Finding the biaxial strain in the (0001) plane that gives Ga3InTeSe3 (P3m1) a chosen mean nearest-neighbour distance

The biaxial strain in the (0001) plane is adjusted until the mean nearest-neighbour distance of Ga3InTeSe3 (P3m1) lies within 0.0010 Å of 2.5632 Å. Each run uses MACE-MPA-0+D3(BJ) as implemented in MACE. Each calculation must use one of the settings 0, +1, +2 and +3 %. Settings outside this list are not available.

At 0 %, the result is 2.5393 Å. It is known that stretching a crystal usually moves its atoms apart. With the current value too low, this fixes the side on which the next setting lies. The run at +1 % gave 2.5469 Å. Drawing a straight line through the last two points places the target near +3.1 %. At +3 %, the nearest setting, the result is 2.5628 Å. This value is within the tolerance. The search ends after three runs.